This study seeks the biaxial strain in the (10-10) plane that brings the minimum direct gap of SiO2 (P6_322) to 9.69 eV, within 0.01 eV, by means of GLLB-SC calculations with GPAW. All calculations were performed on structures previously relaxed at the PBE level. The available runs are restricted to settings of -1.2, 0, +1.2 and +2.4 %.

The search starts at 0 % and returns 9.88 eV. The first value is above the target, and a single point cannot show the trend. A run at −1.2 % therefore follows, giving 9.91 eV. The last step went in the wrong direction, so the next run is made on the other side, at +1.2 %. It gives 9.82 eV. Moving further in the same direction, a run at +2.4 % is performed, giving 9.70 eV. This falls within the tolerance, and the search is accordingly concluded.